## A crystal with a chosen elastic constant C12 among crystals of space group R-3m that contain selenium

Aim: find which of 9 crystals of space group R-3m that contain selenium has an elastic constant C12 of 76 GPa, within 2 GPa. The elastic constant C12 is calculated with r2SCAN in VASP, one candidate at a time. The candidates and their formation energy, as known from earlier calculations, are as follows.

```
candidate	formation energy (eV/atom)
Sn2SeO3	-1.33
Rh3Ge2Se2	-0.25
Rh3Si2Se2	-0.21
LaTlSe2	-1.68
LuTlSe2	-1.55
Sn2SeS3	-0.47
Ir3Pb2Se2	-0.09
YTlSe2	-1.63
ScTlSe2	-1.46
```

The choice uses a trend seen before in crystals of space group R-3m that contain selenium. Crystals of this kind with a higher formation energy mostly have a higher elastic constant C12. First candidate: Sn2SeS3. Its elastic constant C12 comes out at 24 GPa. The result is too low. Next is a crystal with a higher formation energy: Ir3Pb2Se2, with -0.09 eV/atom. It gives 82 GPa. A straight line through the last two results puts the target at a formation energy of about -0.13 eV/atom. Closest among those left is Rh3Si2Se2 (-0.21 eV/atom), which gives 82 GPa. The result is too high. Next is a crystal with a lower formation energy: Rh3Ge2Se2, with -0.25 eV/atom. It gives 77 GPa. This is the crystal we were looking for. No further candidate is needed.